Selecting among crystals that contain titanium by density

The aim was to identify which of 14 crystals that contain titanium had a density of 4.7 g/cm³ within 0.2 g/cm³. Candidates were calculated one after the other with PBEsol in SIESTA.

The table below gives the known mean atomic mass of each candidate.

| candidate | structure | mean atomic mass (u) |
|---|---|---|
| TiTa5Ru6 | P2/m | 130 |
| HfTi3O8 | P-42m | 38 |
| TiVN2 | Pmm2 | 32 |
| HfTiO4 | R-3m | 48 |
| HfTi3C2N2 | Pmmm | 47 |
| TiTaSi | P3_212 | 86 |
| CsTiCuN2 | P-4m2 | 54 |
| LiTiS2 | P-3m1 | 30 |
| TiGaNi | P-62m | 59 |
| ZrTi7Si8 | Pmmm | 41 |
| TiMoPb2O6 | Fm-3m | 65 |
| TiPd2Sn | Heusler | 95 |
| Ca2TiPbO6 | P4/mmm | 43 |
| ZrTi | CsCl type | 70 |

Earlier results for crystals that contain titanium showed that those with a higher mean atomic mass mostly had a higher density. This trend guided the choice of candidates.

First, 9.1 g/cm³ was obtained for TiTaSi. Since the value exceeded the target, the next candidate was chosen with a lower mean atomic mass. The calculation for ZrTi7Si8 (41 u) yielded 4.6 g/cm³. This crystal was accordingly the one sought, and no further candidates were examined after two runs.